# Tuning the density of AlBN2 (Cm) by biaxial strain in the (001) plane

I ask at which biaxial strain in the (001) plane the density of AlBN2 (Cm) reaches 3.114 g/cm³, within 0.005 g/cm³, and answer it with PBE calculations in VASP. For this question I am restricted to runs at -1, -0.5, 0, +0.5 and +1 %.

Beginning with +0.5 %, I get 3.063 g/cm³. With the value too low at this point, I use the fact that stretching a crystal usually lowers its density. Accordingly I run -0.5 % next, which gives 3.116 g/cm³. With this value inside the tolerance, the search is complete after two runs. Interpolation between the runs puts exactly 3.114 g/cm³ at about -0.462 %.